## Band gap across crystals of space group R-3m: finding a suitable candidate

Target: a band gap of 1.0 eV, within 0.2 eV. Candidates: 14 crystals of space group R-3m. Method: HSEsol in VASP, one crystal per run. Structural relaxation was done separately, with r2SCAN, ahead of the calculations reported here.

The table below gives the known mean atomic mass of each candidate.

```
candidate	mean atomic mass (u)
GaCuO2	41
Bi2Te3	160
RbIrS2	85
Ba3Nb2O8	56
TiSn3Te8	119
Sc3Zn2AlO8	30
Hg6Sb3As	164
CaCN2	20
La2AsN	92
In	115
Sr3Nb2O8	44
TiSn3Se8	86
TiSn3S8	55
Pb2TeS	144
```

Earlier results for crystals of space group R-3m show that those with a higher mean atomic mass mostly have a smaller band gap. We use this to guide the choice of the next candidate.

The first candidate is GaCuO2, and its band gap comes out at 2.4 eV. That is above the target, so the next candidate should have a higher mean atomic mass: Ba3Nb2O8, whose mean atomic mass is 56 u. It gives 6.1 eV. The result for Ba3Nb2O8 moved away from the target, against the rule of thumb, so mean atomic mass is not all that counts. The search continues. To bring the value down toward the target, we try a higher mean atomic mass. Bi2Te3, at 160 u, gives 0.0 eV. A straight line through the last two results suggests a mean atomic mass near 143 u. Pb2TeS, at 144 u, is the nearest remaining candidate and yields 0.9 eV. That meets the requirement, and this crystal is the one the search was after. The search took four runs.